# Search among crystals that contain lanthanum for a target longitudinal speed of sound

Among 13 crystals that contain lanthanum, we looked for a longitudinal speed of sound of 4.109 km/s to within 0.100 km/s, calculating one candidate at a time with r2SCAN in the unnamed code. The table below gives the known mean atomic mass of each candidate.

| candidate | mean atomic mass (u) |
|---|---|
| LaSc2S4I (P4/mmm) | 60 |
| LaMg2Ge2 (P-3m1) | 67 |
| KLaZr2O6 (Fm-3m) | 46 |
| La3AlN (Pm-3m) | 92 |
| LaInCu2O4 (C2/m) | 56 |
| La4BiSb3 (Pm-3m) | 141 |
| BaLaZr2O6 (Fm-3m) | 55 |
| LaScFeBiO6 (R3) | 54 |
| La4Mg3Zn (Im-3m) | 87 |
| La3YN (Pm-3m) | 104 |
| LaGa3 (Cu3Au type) | 87 |
| LaYNb2O8 (C2) | 45 |
| La2O3 (P-4m2) | 65 |

Earlier results had shown that, for crystals that contain lanthanum, the mean atomic mass and longitudinal speed of sound mostly move in opposite directions, a higher mean atomic mass going with a lower longitudinal speed of sound. This informed the choice.

1. The search began with LaMg2Ge2. Its longitudinal speed of sound was 4.679 km/s.
2. Too high. The next candidate, LaGa3, had a higher mean atomic mass of 87 u and came out at 4.090 km/s.

The result was within the tolerance, and the search ended with this crystal.